## Finding a crystal with a target band gap among crystals of space group P-4m2

Which of 11 crystals of space group P-4m2 has a band gap of 1.6 eV, within 0.1 eV? We calculate the band gap one candidate at a time with optB88-vdW in SIESTA 5.4.2. Below is the formation energy of each candidate, as obtained in earlier calculations.

| candidate | formation energy (eV/atom) |
|---|---|
| GaBP2 | -0.2218 |
| B2PN | -0.5238 |
| NbAlO4 | -2.9807 |
| Mn3SnC | 0.0026 |
| NbInO4 | -2.4092 |
| Si3Sn | 0.1263 |
| Mn3SnO | -0.3762 |
| NbGaO4 | -2.5061 |
| Mn3SnN | -0.2611 |
| GaInP2 | -0.2958 |
| SiGe2Sn | 0.0700 |

Earlier results for crystals of space group P-4m2 show that those with a higher formation energy mostly have a smaller band gap. This guides the choice of candidates.

We begin with NbInO4, which gives 1.9 eV.

The result exceeds the target. We move to a higher formation energy and take Mn3SnO (-0.3762 eV/atom), which yields 0.0 eV.

Too low. The next choice is B2PN, whose formation energy of -0.5238 eV/atom is lower, and its result is 0.7 eV.

The search ends without a match. From the results so far and the rule that guided the search, the wanted crystal should have a formation energy between -2.4092 eV/atom and -0.5238 eV/atom, but none of the untried candidates lies in that range. The closest result was that of NbInO4, at 1.9 eV.